# Finding the right biaxial strain in the (001) plane for a chosen in-plane stress in NiRu3 (Pmm2)

We set out to find which biaxial strain in the (001) plane gives NiRu3 (Pmm2) an in-plane stress of 4.94 GPa, within 0.90 GPa, by calculating with PBEsol in GPAW 26.7.0. Only certain settings are open to the calculations here, namely -1.5, -0.75, +0.75 and +1.5 %.

The opening run is made at −0.75 % and returns −4.62 GPa. Because more stretching needs more tensile stress, a value that is too low points towards +1.5 %. Running that setting yields 8.51 GPa. A linear estimate from the last two runs points to roughly +0.89 %, so the next run is at +0.75 %, the nearest available, giving 4.38 GPa. That is within the tolerance, so the search stops here.

For reference, all the runs are gathered in the table that follows, in the order they were made.

| strain (%) | in-plane stress (GPa) |
|---|---|
| −0.75 | −4.62 |
| 1.5 | 8.51 |
| 0.75 | 4.38 |